Searching crystals of space group P4/mmm for a given density

The task in this entry is to find, among 13 crystals of space group P4/mmm, one whose density is 16.01 g/cm³ within 0.30 g/cm³. Each candidate is calculated separately with PBE in VASP.

For every candidate I already have the mean atomic mass, as the following table shows.

| candidate | mean atomic mass (u) |
|---|---|
| ScAl3N4 | 22.7 |
| Sc3B2Sb | 46.4 |
| Ta5O | 153.5 |
| Ta2NbO2 | 97.4 |
| ReP2 | 82.7 |
| ZnCd2Te2S | 96.2 |
| Al5Co3Ru2 | 51.4 |
| CaCdF4 | 38.1 |
| Al2BN3 | 17.8 |
| Si3Sb2Te | 75.9 |
| Al2Ge3B3N | 35.4 |
| Mg2O | 21.5 |
| MgCd2SeS2 | 65.4 |

The choice is guided by a trend seen earlier for crystals of space group P4/mmm. Where the mean atomic mass is higher, the density is mostly higher as well.

Si3Sb2Te comes first and gives 2.81 g/cm³.

The value falls short of the target. Next comes Ta5O, with a higher mean atomic mass of 153.5 u, and it gives 15.80 g/cm³.

This is the crystal I was looking for.